At which biaxial strain in the (0001) plane does the density of LuMnIn2Ni4 (R-3m) reach 9.32 g/cm³, to within 0.01 g/cm³? Calculations with PET-OMat-S in UPET are used to find out. A run may be requested at -0.8, 0, +0.8 and +1.6 %, but not at any other setting.

The first run, at 0 %, gives 9.49 g/cm³. As things stand the result is too high. We know that stretching a crystal usually lowers its density, and this points towards +1.6 %. That setting gives 9.32 g/cm³. This is within the tolerance of the target, and the search is complete.